Using VASP with PBE+D3(BJ), candidates from 11 crystals that contain selenium are calculated one by one until the formation energy matches -0.68 eV/atom within 0.03 eV/atom.

Known from earlier calculations, the volume per atom of each candidate is given in the following table.

```
candidate      structure  volume per atom (Å³)
NiPtSe2              R3m                 17.70
Ta2Se3S               Cm                 20.73
TaWMo2Se8           P3m1                 20.16
In2SeS               P-1                 24.63
PtSeS                 P1                 18.52
GaAuTeSe             R3m                 25.02
GaInSb2Te2Se4         Cm                 26.33
GaHgSeS             P3m1                 26.54
ZrHfSe3O3             Pm                 18.35
Sb8Se3S             P3m1                 26.88
As2Se3            P2_1/c                 24.10
```

In earlier results for crystals that contain selenium, crystals with a larger volume per atom mostly show a higher formation energy. That is the rule used here to select candidates.

1. Starting with GaInSb2Te2Se4, the result is -0.29 eV/atom.
2. That is too high, so the next candidate should have a smaller volume per atom: As2Se3, with 24.10 Å³. It gives -0.09 eV/atom.
3. Contrary to the rule of thumb, the result for As2Se3 lies further from the target, which shows that volume per atom is not all that matters. We carry on. Since the result is too high, we pick a crystal with a smaller volume per atom, namely TaWMo2Se8 (20.16 Å³), and get -0.67 eV/atom.

Here the search ends, since this is the crystal we wanted.